Target: a volume per atom of 20.758 Å³ for AlIn5As3N3 (Cm), with a tolerance of 0.009 Å³. The setting to vary is the strain along [010] under uniaxial stress, and the calculations use PBE in VASP. We can only run the calculations at 0, +0.75, +1.5 and +2.25 %.

At 0 %, the first result is 20.698 Å³. The value so far is too low. Since stretching a crystal usually gives it more volume, we move to +1.5 %, which gives 20.817 Å³. A straight line through the last two runs reaches the target at about +0.76 %. The nearest available setting is +0.75 %, which gives 20.757 Å³. This meets the target of 20.758 Å³ within the tolerance. The search is complete.